Which of 11 crystals that contain barium has a net spin moment per atom of 0.300 μB, within 0.010 μB? The net spin moment per atom is calculated for one candidate at a time, with PBE in GPAW.

Earlier calculations provide the volume per atom. The table shows it for each candidate.

| candidate | volume per atom (Å³) |
|---|---|
| Ba2ZnOsO6 (Fm-3m) | 13.6 |
| Ba2TaRuO6 (Fm-3m) | 13.6 |
| BaSrRu2O6 (Imm2) | 12.8 |
| Ba2CoMoO6 (Fm-3m) | 13.4 |
| BaNbCrPbO6 (F-43m) | 13.0 |
| Ba2NbFeO6 (P4/mmm) | 13.8 |
| BaSr2Ru3O9 (Cmmm) | 12.7 |
| BaCo2As2 (I4/mmm) | 20.0 |
| Ba2ZrVS6 (P-3m1) | 24.1 |
| Ba3SrMn4O12 (P-3m1) | 13.0 |
| Ba2CuS3 (P-6) | 35.5 |

The rule for crystals that contain barium is simple. A larger volume per atom mostly comes with a smaller net spin moment per atom. So volume per atom guides the search.

The first candidate is Ba2ZnOsO6. Its net spin moment per atom comes out as 0.200 μB.

Too low. Next is BaSr2Ru3O9, whose volume per atom is smaller (12.7 Å³). The result is 0.363 μB.

Too high. Next is Ba2CoMoO6, whose volume per atom is larger (13.4 Å³). The result is 0.300 μB.

So this is the crystal we wanted. It meets 0.300 μB.